Among 12 crystals that contain aluminium, a transverse speed of sound of 2.1 km/s (tolerance 0.1 km/s) is sought. Each candidate is calculated in turn with PET-MAD-S 1.6 using UPET 0.3.1.

The following table gives the known mean atomic mass of every candidate.

| candidate | structure | mean atomic mass (u) |
|---|---|---|
| AlGa3P2N2 | P3m1 | 41 |
| MgZrAlIr | F-43m | 84 |
| YScAlInN4 | Pm | 41 |
| YAlIn2N4 | I-42m | 50 |
| ScAlN2 | R-3m | 25 |
| Al8Sb3As2P3 | P3m1 | 51 |
| Al2PtRu | P4/mmm | 88 |
| AlIn5SbAs3P2 | Cm | 84 |
| Al5AgTe8 | F-43m | 90 |
| Al3InSb2AsP | Pmm2 | 68 |
| AlInBi2 | P-4m2 | 140 |
| AlInS3 | R32 | 48 |

Trend from earlier results, limited to crystals that contain aluminium: higher mean atomic mass, mostly lower transverse speed of sound. Candidates are picked accordingly.

First calculated: YScAlInN4, at 4.4 km/s.

Since the value is above the target, a candidate with a higher mean atomic mass follows: Al2PtRu, at 88 u. Result: 3.3 km/s.

The straight line through the last two results reaches the target at a mean atomic mass of about 139 u, and AlInBi2 (140 u) is closest among those left. It gives 1.8 km/s.

Too low. The next choice is Al5AgTe8, whose mean atomic mass is lower at 90 u. It yields 1.9 km/s.

Outcome: none. Interval for the mean atomic mass, from the results and the search rule: 88 u to 90 u. Untried candidates in that interval: none. Closest result: Al5AgTe8, 1.9 km/s.